# Screening crystals of three elements by longitudinal speed of sound

The aim is to find, among 13 crystals of three elements, one whose longitudinal speed of sound comes to 5.57 km/s, within 0.10 km/s. I ran PET-MAD-S 1.6 in UPET 0.3.1 for one candidate at a time.

Earlier calculations give the mean nearest-neighbour distance for all candidates. I list them below.

| candidate | mean nearest-neighbour distance (Å) |
|---|---|
| Al5Sb3As2 (I-4m2) | 2.5779 |
| TiWO5 (Cc) | 1.7993 |
| TiVGe2 (Pmmm) | 2.5896 |
| LaAl3Pd (I4mm) | 2.6339 |
| Al2InBi3 (P3m1) | 2.7811 |
| Hf5CN4 (R-3m) | 2.2631 |
| HfNbMo2 (P2/m) | 2.7860 |
| MgHf3N4 (Pm-3m) | 2.2433 |
| GeSnPb2 (Pmm2) | 2.7816 |
| Zr2HfN3 (P2_1/m) | 2.2602 |
| HfWO5 (Pmma) | 1.9155 |
| Sn3TeSe2 (C2/c) | 2.9949 |
| W3S7O2 (Cmmm) | 2.1939 |

The choice of candidates follows earlier results for crystals of three elements: there, those whose mean nearest-neighbour distance is larger mostly have a longitudinal speed of sound that is lower.

I calculated Zr2HfN3 first. The result was 6.44 km/s.

Too high. I picked Al5Sb3As2 next, with a larger mean nearest-neighbour distance of 2.5779 Å, and obtained 5.00 km/s.

The result was below the target, so the next run was Hf5CN4, with its smaller mean nearest-neighbour distance of 2.2631 Å. It gave 5.54 km/s.

The value is close enough to 5.57 km/s, so this crystal is the one I wanted, found after three runs.